The following runs, performed with PET-OMat-S in UPET, seek the biaxial strain in the (001) plane that brings the density of Ba2Pd5Pt5 (Cmmm) to 12.829 g/cm³, with a tolerance of 0.020 g/cm³. Calculations are available only at the following settings: -2.25, -1.5, -0.75 and 0 %.

The first run, at 0 %, gives 12.514 g/cm³.

So far the result is too low. It is known that stretching a crystal usually lowers its density. The search therefore moves to -1.5 %, which yields 12.733 g/cm³.

The straight line defined by the last two runs meets the target at approximately -2.16 %. The next run is therefore made at -2.25 %, the nearest available setting, giving 12.842 g/cm³.

This lies within the tolerance around the target of 12.829 g/cm³, and the search ends after three runs.